Using PBE+D3(BJ) in the unnamed code, I looked for the biaxial strain in the (100) plane that brings the volume per atom of ZnBeTeSe (Pmm2) to 23.254 Å³, to within 0.070 Å³. Keep in mind that we can run it at 0, +1.2, +2.4 and +3.6 %, and at no other setting.

The first run, at 0 %, gave 22.246 Å³. Up to now the value is too low. It is known that stretching a crystal usually gives it more volume. Following that, the search moves on to +1.2 %, where the result is 22.727 Å³. Drawing a straight line through the last two results puts the target at roughly +2.5 %. The closest setting I could use was +2.4 %, and it gave 23.220 Å³. That meets the target within the tolerance, so there was no need to go further. In all, the search used three runs.